# Searching among crystals that contain indium for a crystal with a chosen band gap

This workflow searches 12 crystals that contain indium for one whose band gap equals 0.40 eV to within 0.10 eV, calculating candidates one after another with PBEsol+D3(BJ) in SIESTA 5.4.2. For each candidate, the volume per atom is known from previous calculations. The values are as follows.

```
candidate          volume per atom (Å³)
Cs2InTlF6 (Fm-3m)                 20.32
GaInS3 (R-3)                      19.80
In5Sb2As3 (Cm)                    30.21
InSe (P6_3/mmc)                   28.46
Al3GaIn2N6 (Cm)                   12.09
InAs (wurtzite)                   27.93
GaInAs2 (P3m1)                    25.18
AlGaInN3 (Cm)                     12.27
GaInSb2 (P3m1)                    31.00
Ga2InP3 (Imm2)                    21.56
Al3InO6 (R3)                       9.39
In2Si2O7 (C2/m)                   11.97
```

Earlier results for crystals that contain indium indicate that a larger volume per atom mostly goes with a smaller band gap, and the workflow uses this to choose among the candidates. Beginning with GaInS3, the workflow obtains a band gap of 0.52 eV. With the last result too high, Cs2InTlF6 is chosen next for its larger volume per atom of 20.32 Å³. Its calculation gives 3.59 eV. Contrary to the rule of thumb, Cs2InTlF6 lands further from the target, so the volume per atom cannot be the only factor. The search goes on. Since the result lies above the target, a crystal with a larger volume per atom is taken next: In5Sb2As3, at 30.21 Å³, which gives 0.00 eV. A linear estimate based on the last two results points to a volume per atom of about 29.11 Å³, so InSe, whose volume per atom of 28.46 Å³ is nearest among those left, is calculated next. It gives 0.38 eV. Since the result lies within the tolerance around the target of 0.40 eV, this crystal is the one sought, and the search is complete.